At which biaxial strain in the (100) plane does the band gap of TiO2 (Pnma) reach 2.488 eV, within 0.005 eV? This is determined here through LDA calculations in VASP 6.6.1. All calculations start from geometries previously relaxed with HSE06. The admissible settings are limited to -1, 0, +1 and +2 %.

The run at 0 % returns 2.450 eV. The value falls short of the target, and one run alone does not indicate the direction of change. A second run at -1 % yields 2.487 eV. With this result inside the tolerance, the search stops.